## Looking through crystals that contain scandium for a crystal with a given effective electron mass

This search asks which of 8 crystals that contain scandium reaches an effective electron mass of 0.72 mₑ, within 0.05 mₑ. The effective electron mass is computed for a single candidate at each step, with mBJ in VASP 6.6.1. Structural relaxation was done in a separate step with HSE06, ahead of these calculations. Earlier calculations give the minimum direct gap of each candidate, listed below.

```
candidate          minimum direct gap (eV)
LuScAs2O8 (I-4m2)                     5.19
YSc2InN4 (P4mm)                       1.37
ScAuO2 (R-3m)                         2.62
LuScNb2O8 (I-4m2)                     4.49
LaY2Sc3O9 (Cm)                        4.64
Sc2AlInN4 (P4mm)                      1.37
LiScO2 (R-3m)                         6.22
LuScTa2O8 (I-4m2)                     5.03
```

For crystals that contain scandium, earlier results suggest a simple guide: a larger minimum direct gap usually comes with a larger effective electron mass.

1. We start with LaY2Sc3O9, whose effective electron mass comes out as 1.44 mₑ.
2. We need to come down, so we try a smaller minimum direct gap: ScAuO2 at 2.62 eV, which gives 0.69 mₑ.

This crystal is the one we were looking for, and the search stops here.